## Search over strain along [100] under uniaxial stress for a target mean nearest-neighbour distance of BaCaTi2O6 (Imm2)

This search looked for the strain along [100] under uniaxial stress that brought the mean nearest-neighbour distance of BaCaTi2O6 (Imm2) to 2.026 Å, within 0.001 Å, using SevenNet-0 calculations in SevenNet 0.13.0. Runs were possible only at -3, -2, -1 and 0 %.

The first run, at 0 %, gave 2.021 Å. Starting from an extreme setting gave a value that was too low. With every remaining setting on one side, -2 % was tried next, and the result was 2.029 Å. A linear estimate from the last two runs put the target at about -1.2 %, so the next run was at -1 %, the closest setting available. It gave 2.026 Å. This met the target: at -1 % the value was 2.026 Å, after three runs in all.